Calculations with vdW-DF-cx in SIESTA, one candidate at a time, are used to find which of 10 crystals that contain nitrogen has a Young's modulus of 873.2 GPa, within 20.0 GPa.

Before the search, we gather the formation energy of each candidate from earlier calculations into a table.

| candidate | structure | formation energy (eV/atom) |
|---|---|---|
| Al2PN | R3m | -0.782 |
| Si3N4 | Fd-3m | -1.304 |
| Sc2AlInN4 | P4/mmm | -1.478 |
| InB3N4 | P-43m | -0.560 |
| Sc2AlGaN4 | P4/mmm | -1.567 |
| HfMoN2 | P-6m2 | -1.253 |
| ScInN2 | R-3m | -1.218 |
| ZnGeN2 | R3m | -0.337 |
| HfWN2 | P-6m2 | -1.194 |
| BN | wurtzite | -1.605 |

For crystals that contain nitrogen, earlier results suggest that the Young's modulus tends to be lower when the formation energy is higher. We let this guide the search.

1. We start with Sc2AlInN4. The calculation gives 333.3 GPa.
2. Too low. We therefore choose BN, whose formation energy is lower (-1.605 eV/atom), and find 860.3 GPa.

That matches the target of 873.2 GPa, and the search is complete.